### Tuning the maximum atomic spin moment of V3Se4 (C2/m) by biaxial strain in the (001) plane

The aim was to find the biaxial strain in the (001) plane at which V3Se4 (C2/m) attained a maximum atomic spin moment of 1.66 μB within 0.01 μB. Calculations were performed with PBEsol in GPAW. Only the settings -1, 0, +1 and +2 % were available for the calculations.

The first run, at 0 %, gave 1.60 μB. The result fell short of the target. Since one run could not indicate the direction, a further run followed at +2 %, which gave 1.70 μB. A straight line through the last two runs reached the target at about +1.2 %. The nearest available setting, +1 %, gave 1.66 μB. With this value within the tolerance, the search ended.

The runs described above were made in the order shown below.

\begin{tabular}{lr}
\hline
strain (\%) & max. spin moment of an atom (μB) \\
\hline
0 & 1.60 \\
2 & 1.70 \\
1 & 1.66 \\
\hline
\end{tabular}